A Fermi velocity of 2.6 ×10⁵ m/s, within 0.2 ×10⁵ m/s, is wanted from one of 11 crystals of space group P4/nmm. Calculations with PBE in GPAW test the candidates one after another.

We already have the mean atomic mass for all candidates. The table lists it.

| candidate | mean atomic mass (u) |
|---|---|
| CuW | 123.7 |
| Bi | 209.0 |
| FeS | 44.0 |
| TiGe | 60.2 |
| TiS | 40.0 |
| TaRe | 183.6 |
| TaMo | 138.4 |
| TiAg | 77.9 |
| TiNi | 53.3 |
| NbCu | 78.2 |
| TaCu | 122.2 |

A guide for crystals of space group P4/nmm: when the mean atomic mass is higher, the Fermi velocity is mostly higher. Earlier results show this.

We start with NbCu, which gives 3.1 ×10⁵ m/s. Since the value is too high, the next candidate has a lower mean atomic mass. That is TiGe, with 60.2 u. Its result is 4.3 ×10⁵ m/s. The result for TiGe went the wrong way. The mean atomic mass does not fully control the result. The search continues. We need to come down, so we choose TiS, whose mean atomic mass is lower, at 40.0 u. This gives 2.5 ×10⁵ m/s. The target was 2.6 ×10⁵ m/s, and this crystal meets it. We stop after three runs.